Setting the mean nearest-neighbour distance of Ga2TeS (P4/mmm) through the choice of pressure

For Ga2TeS (P4/mmm), the pressure giving a mean nearest-neighbour distance of 2.7761 Å within 0.0020 Å is located with r2SCAN calculations in VASP. Calculations are available only at 0, 1, 2, 3 and 4 GPa.

The calculation at 0 GPa comes first and gives 2.7890 Å. The result is too high. It is known that pressure usually brings the atoms closer together, which points to 2 GPa. The run at 2 GPa gives 2.7624 Å. A linear estimate from the last two runs puts the target at about 1.0 GPa. The nearest setting available is 1 GPa, which gives 2.7752 Å. This is within tolerance of the target, and the search ends.